Which strain along [001] under uniaxial stress gives IrRuSi2 (P4/mmm) the wanted volume per atom

Target: a volume per atom of 13.190 Å³, within 0.002 Å³, for IrRuSi2 (P4/mmm). Setting varied: strain along [001] under uniaxial stress. Method: PBE in VASP 6.6.1. Calculations are available only at -1.5, 0, +1.5 and +3 %.

The first run, at 0 %, gives 13.125 Å³. The current value is too low, and stretching a crystal usually gives it more volume. This points to +3 % as the next setting. It gives 13.194 Å³. The target sits between the runs at 0 % and +3 %. The run at +1.5 % in between gives 13.189 Å³. This is within the tolerance, so the search ends. By interpolation, the setting for exactly 13.190 Å³ is about +1.80 %.